We determine the biaxial strain in the (110) plane at which the volume per atom of AlRu (CsCl type) reaches 13.28 Å³ to within 0.03 Å³, using PBEsol calculations in the unnamed plane-wave code. The settings considered here are limited to -1.5, -0.75, 0, +0.75 and +1.5 %.

An initial run at 0 % yields 13.17 Å³. The present value is too low. Because stretching a crystal usually gives it more volume, the appropriate next setting is +0.75 %, and this yields 13.30 Å³. This value meets the target within the tolerance, and no further calculations are required. Interpolation between runs places the exact target of 13.28 Å³ at approximately +0.635 %.